A crystal with a set effective electron mass, sought among crystals that contain tantalum

The task is to find, among 11 crystals that contain tantalum, a crystal whose effective electron mass is 0.814 mₑ, with a tolerance of 0.040 mₑ. Each candidate is calculated in turn using PBEsol in SIESTA 5.4.2. All structures had first been relaxed with r2SCAN, and the calculations were then done on them.

For each candidate, the band gap is already known from previous calculations. These values are collected below.

| candidate | band gap (eV) |
|---|---|
| ScTa3O9 (Pnma) | 2.6 |
| MgTaNbO6 (P-42_1m) | 2.3 |
| Ca2TaBiO6 (Amm2) | 3.3 |
| K3TaNb2O9 (Amm2) | 1.9 |
| TaNb2AsO10 (Pm) | 1.3 |
| TaBiO4 (P-4m2) | 1.1 |
| Li2TaBiO6 (R3) | 1.5 |
| TaNbAl2O8 (Cm) | 3.6 |
| NaTaO3 (Pnma) | 2.2 |
| YScTaNbO8 (P2) | 3.6 |
| LaTaPb2O6 (Fm-3m) | 1.6 |

Within crystals that contain tantalum, earlier calculations suggest that a larger band gap usually comes with a larger effective electron mass. That tendency guides which candidate is tried next. The search begins with TaNb2AsO10, for which the calculation gives 1.017 mₑ. The result is above the target. We therefore move to a smaller band gap and take TaBiO4 (1.1 eV), which gives 0.851 mₑ. This is the crystal that was sought, so the search stops after two runs.